# Searching crystals of space group P4/mmm for a given volume per atom

We search 9 crystals of space group P4/mmm for a volume per atom of 17.9 Å³, allowing 0.2 Å³. The candidates are calculated one after another with LDA, using VASP. We already know the mean atomic mass of each candidate. The values are these:

```
candidate,mean atomic mass (u)
ZrVSi2,49.6
K2TaNbO6,44.8
LuYN2,73.0
TaVCN,64.5
ZnHg,133.0
MnAl2Ni,41.9
Al3RhRu2,64.3
Ta3Al5W2,104.5
CsAu4Se3,144.7
```

Among crystals of space group P4/mmm, a higher mean atomic mass mostly goes with a larger volume per atom, according to earlier results. We use this to choose the next candidate.

The search starts with LuYN2, which gives 13.3 Å³.

The result is below the target. We therefore turn to a crystal with a higher mean atomic mass, namely Ta3Al5W2 (104.5 u), and obtain 15.6 Å³.

The linear estimate from the last two results is a mean atomic mass of about 136.0 u. Of the crystals left, ZnHg, at 133.0 u, is nearest, and it gives 18.0 Å³.

This is the crystal we were looking for, so the search ends here.